Aim of this series: pick out, from 8 crystals that contain silver, a crystal with a density of states near the Fermi level of 0.374 states/eV per atom within 0.010 states/eV per atom, calculating one candidate at a time with LDA in GPAW. The calculations started from structures already relaxed with rev-vdW-DF2.

The table gives the known mean atomic mass of every candidate.

```json
[
  {"candidate": "In2CuAg (P4mm)", "mean atomic mass (u)": 100},
  {"candidate": "BeAg2SiC2 (P-6m2)", "mean atomic mass (u)": 46},
  {"candidate": "GaAgTe2 (R3m)", "mean atomic mass (u)": 108},
  {"candidate": "AlAgSb2Se5 (P3m1)", "mean atomic mass (u)": 86},
  {"candidate": "AgAuB2C2 (P-3m1)", "mean atomic mass (u)": 58},
  {"candidate": "Al2CuAg (P4mm)", "mean atomic mass (u)": 56},
  {"candidate": "CuAgSn2 (P4mm)", "mean atomic mass (u)": 102},
  {"candidate": "AgInTe2 (R3m)", "mean atomic mass (u)": 119}
]
```

Previous results for crystals that contain silver had shown that the density of states near the Fermi level was mostly higher where the mean atomic mass was higher. This was used to pick candidates.

Started with AgAuB2C2, which gave 0.246 states/eV per atom. The last result was below the target. Next was AlAgSb2Se5, chosen for its higher mean atomic mass of 86 u, and it gave 0.162 states/eV per atom. Contrary to the guide, AlAgSb2Se5 gave a result further from the target, which showed that the mean atomic mass was not all that counted. Search continued. Since the value was too low, the next candidate needed a higher mean atomic mass. GaAgTe2, at 108 u, was run and gave 0.585 states/eV per atom. The last two results, joined by a straight line, placed the target near a mean atomic mass of 97 u. The nearest candidate left, In2CuAg at 100 u, was run next and gave 0.369 states/eV per atom. Its result lay within the tolerance, so this was the crystal looked for. The search ended after four runs.